At which biaxial strain in the (0001) plane does Al2SbAs (P3m1) attain a band gap of 1.010 eV (tolerance 0.010 eV)? This is addressed with G0W0@PBE calculations performed in ABINIT. Structural relaxation was performed with PBEsol before the property calculations. Calculations are available only at the following settings: -3, -2, -1 and 0 %.

An initial run at 0 % gives 0.841 eV.

With the first result, obtained at the end of the range, lying below the target, the remaining candidates all lie on one side. -1 % follows and yields 0.936 eV.

The linear estimate is -1.8 %. The nearest setting, -2 %, is calculated next and gives 1.009 eV.

With 1.009 eV at -2 %, the search ends after three runs.